The aim is to find the strain along [010] under uniaxial stress at which the volume per atom of Ge3PbO8 (C2/m) reaches 10.636 Å³, within 0.004 Å³. This is determined by calculations with PET-OMat-S+D3(BJ) in UPET. The admissible settings for a run are limited to -1.6, -0.8, 0, +0.8 and +1.6 %.

Starting at 0 %, the calculation gives 10.677 Å³.

At this stage the result was too high. It is known that stretching a crystal usually gives it more volume. Accordingly, the search moved to -0.8 %, where the calculated value was 10.655 Å³.

A linear estimate from the last two runs places the target near -1.49 %. The closest available setting is -1.6 %, which gives 10.635 Å³.

This result lies within the tolerance, and the search ended.